This page records a search for the share of Ge replaced by Sn that gives GeS2 (I-42d) a density of 3.56 g/cm³, within 0.02 g/cm³. All runs were made with PBEsol in the unnamed plane-wave code. No settings other than 0, 25, 50, 75 and 100 % are accessible for the runs.

A starting run at 100 % yields 3.65 g/cm³. Too high a value was returned by the first run, made at an extreme setting. This left settings on a single side, of which 75 % was taken next. It gave 3.55 g/cm³. Since the tolerance is satisfied, the search stops at this point, after two runs.